For Si3Ge3N8 (C2), the mean nearest-neighbour distance should come to 1.8490 Å, within 0.0090 Å. Calculations with LDA in Quantum ESPRESSO 7.5 determine the share of Si replaced by Hf needed. Calculations are available only at the following settings: 0, 33.3, 66.7 and 100 %.

A first calculation at 66.7 % yields 1.8337 Å. The result falls short of the target. A second run at 0 %, needed to find the direction, yields 1.7516 Å. That moved away from the target. A run on the other side, at 100 %, gives 1.8772 Å. Between the neighbouring settings 66.7 % and 100 % the result passes the target value of 1.8490 Å, but neither lies within the tolerance. The best available setting is 66.7 %, which gives 1.8337 Å. Interpolating linearly puts the target at about 78 %.

The table below lists every run described above, in the order in which it was made.

<table>
<tr><th>share replaced (%)</th><th>mean nearest-neighbour distance (Å)</th></tr>
<tr><td>66.7</td><td>1.8337</td></tr>
<tr><td>0</td><td>1.7516</td></tr>
<tr><td>100</td><td>1.8772</td></tr>
</table>